Problem: find one of 8 crystals that contain indium with a minimum direct gap of 0.74 eV, allowing 0.10 eV. Calculations use PBEsol in CP2K, one candidate at a time. The geometries used here come from an earlier relaxation with r2SCAN. For all candidates, the mean atomic mass is available beforehand:

```
candidate,mean atomic mass (u)
NbInO4 (P2/c),45.29
Al3InSb3As (Cm),79.50
Al2In3N5 (R3m),46.85
LaMgInO4 (I4mm),48.86
LuInO3 (R-3c),67.56
InSbO4 (P3_121),50.10
Sc2AlInO6 (R3),32.77
ScGa2InO6 (Imm2),39.52
```

The choice is guided by a trend seen in earlier results for crystals that contain indium: a higher mean atomic mass mostly comes with a smaller minimum direct gap. Start with NbInO4. The result is 3.29 eV. The value exceeds the target, so the choice moves to a higher mean atomic mass. Al3InSb3As (79.50 u) gives 0.29 eV. The result falls short of the target. We therefore choose LuInO3, whose mean atomic mass is lower (67.56 u), and obtain 1.32 eV. After three runs, the interval for mean atomic mass has narrowed to 67.56 u to 79.50 u. This follows from the results and from the rule used to choose each candidate. Since no untried candidate lies in the interval, no further run is made. The closest value found was 0.29 eV, obtained for Al3InSb3As.